This report tracks a search for the share of Co replaced by Mn that brings the density of states near the Fermi level of FeCo (CsCl type) to 0.59 states/eV per atom within 0.05 states/eV per atom, using rSCAN in Quantum ESPRESSO. Structures come from an earlier relaxation with PBEsol. Runs are possible only at 0, 33.3, 66.7 and 100 %.

Starting at 0 % gives 0.35 states/eV per atom. Since the first run, at an extreme setting, came out too low, settings on only one side are left. Next: 66.7 %, giving 0.69 states/eV per atom.

The last two runs, joined by a straight line, point to about 47 %. The nearest setting available is 33.3 %, which gives 0.57 states/eV per atom. This is within tolerance of the target, so the search ends.